## VO (I4/mmm): finding the right pressure for a target volume per atom

Take VO (I4/mmm). Which pressure gives it a volume per atom of 9.33 Å³, to within 0.02 Å³? We'll find out by running PBE in Quantum ESPRESSO. The choices are 0, 2, 4 and 8 GPa. Those are the only settings we can run.

We start at 0 GPa. That gives 9.73 Å³. So far the value is too high. We know that pressure lowers the volume per atom. So the next setting is 4 GPa. It gives 9.53 Å³. A linear estimate from the last two runs says about 8.0 GPa. Closest available is 8 GPa. It gives 9.34 Å³. This one is within the tolerance. So we are finished. It took three runs.